To find a crystal among 10 crystals that contain silicon with a bulk modulus of 129 GPa to within 4 GPa, sequential PET-OMat-S calculations were carried out in UPET.

Values of the volume per atom from earlier calculations were available for all candidates and are given below.

| candidate | structure | volume per atom (Å³) |
|---|---|---|
| SiGeO4 | F-43m | 19.2 |
| Si7Ge4C3 | R3m | 16.4 |
| Zr6SiSnB | P-6 | 19.8 |
| Y3Si2I | P-3m1 | 27.7 |
| TiTaSi3Ge | C2 | 14.9 |
| Si10GeSn | Cm | 21.7 |
| Ni2PtSi2Ge | Pm | 13.3 |
| HfNbW2Si4 | Pmm2 | 16.1 |
| TiNi2PtSi8 | Cmmm | 14.8 |
| MoSi2 | P6_222 | 13.5 |

Previous results on crystals that contain silicon showed the volume per atom and the bulk modulus mostly moving in opposite directions, those with a larger volume per atom having a lower bulk modulus. This guided the search.

We began with Zr6SiSnB, which gave 117 GPa.

The value lay below the target, and the search moved to a smaller volume per atom. The candidate SiGeO4, with a volume per atom of 19.2 Å³, gave 127 GPa.

The candidate SiGeO4 met the target of 129 GPa with 127 GPa, after two runs.